The question for AlP (zinc blende) is this: at which shear strain between [110] and [001] does its minimum direct gap come to 3.973 eV, within 0.020 eV? Calculations with HSE06 in VASP will tell us. The geometries entering these calculations come from a prior relaxation with r2SCAN. In answering this, we are restricted to the settings at which a run can be made, namely 0, +1.5, +3 and +4.5 %.

The first run, at 0 %, gives 4.160 eV.

The first run was made at one end of the range of settings, and its value came out too high. Only settings on one side of it are left to try, so we turn next to +3 %, which gives 3.974 eV.

This meets the target of 3.973 eV within the tolerance, which brings the search to an end.